### Screening crystals of space group P-3m1 that contain silicon for a chosen value of basal-plane Drude plasma energy

The question is which of 12 crystals of space group P-3m1 that contain silicon has a basal-plane Drude plasma energy of 2.415 eV to within 0.200 eV. The basal-plane Drude plasma energy is obtained candidate by candidate from PBEsol calculations in the unnamed plane-wave code. Each candidate has already had its volume per atom calculated, and these earlier results are summarised below.

```
candidate	volume per atom (Å³)
AlCo2Si2	12.0
SrCd2Si2	24.4
Pt3Si2	15.7
Pd3Si2	14.8
Ir3Si2	14.0
SrSi2Sn2	25.9
Hf2TiSi3	17.6
Ru3Si2	13.7
YAl2Si2	19.6
SrAl2Si2	22.1
CaSi2Ge2	20.7
ZrSi2N3	9.2
```

Since earlier results for crystals of space group P-3m1 that contain silicon show that a larger volume per atom mostly comes with a lower basal-plane Drude plasma energy, we choose the next candidate with this in mind.

For the first candidate, ZrSi2N3, the calculation gives 7.203 eV. Since the result is above the target, we turn to a crystal with a larger volume per atom, namely SrAl2Si2 (22.1 Å³). It gives 2.341 eV. The search is thus finished after two runs, since this crystal is the one we set out to find.